# The pressure of Hf (hcp) as a function of isotropic strain

We ask at which isotropic strain the pressure of Hf (hcp) reaches 5.0 GPa, within 0.6 GPa. r2SCAN calculations in the unnamed plane-wave code answer this. Calculations are available only at -1.32, -0.9, +2.29 and +3.51 %.

Run one uses +3.51 % and gives −9.6 GPa. The value so far is too low. Since compressing the lattice raises the pressure, the next run uses +2.29 %. It gives −6.7 GPa. The last two runs suggest, by a straight line, about −2.63 %. The closest setting we can use is −1.32 %. It yields 4.7 GPa. The target is reached within the tolerance. In total, three runs were made.

The runs are summarized below in the order performed.

| strain (%) | pressure (GPa) |
|---|---|
| 3.51 | −9.6 |
| 2.29 | −6.7 |
| −1.32 | 4.7 |